**Adjusting biaxial strain in the (001) plane to reach a chosen mean nearest-neighbour distance in SmCo2Ge2 (I4/mmm)**

Which biaxial strain in the (001) plane brings the mean nearest-neighbour distance of SmCo2Ge2 (I4/mmm) to 2.4431 Å, within 0.0010 Å? Calculations with PBEsol, done in VASP, settle this. Calculations can be done at -2.4, -1.6, -0.8 and 0 % and at no other setting.

At -1.6 %, the first run gives 2.4506 Å. The value is too high. We know that stretching a crystal usually moves its atoms apart. So we move to -2.4 %. The result is 2.4431 Å. The result is close enough to the target. No further run is needed.